**Strain along [1-100] under uniaxial stress and the uniaxial stress of Ga2O3 (R-3c)**

The target was a uniaxial stress of −3.648 GPa, within 0.500 GPa, for Ga2O3 (R-3c), to be reached by choosing the strain along [1-100] under uniaxial stress. The calculations were done with LDA in SIESTA. Runs were possible only at -1.5, -0.75, +0.75 and +1.5 %.

At −0.75 %, the first result was −2.215 GPa.

At this point the result was too high. It is known that more stretching needs more tensile stress, so the search moved to −1.5 %. This gave −4.485 GPa.

Between the adjacent settings −1.5 % and −0.75 %, the result passed through −3.648 GPa without either value landing within the tolerance. The recorded best was −1.5 %, with −4.485 GPa. On a straight line between the two results, the target would be reached at about −1.22 %.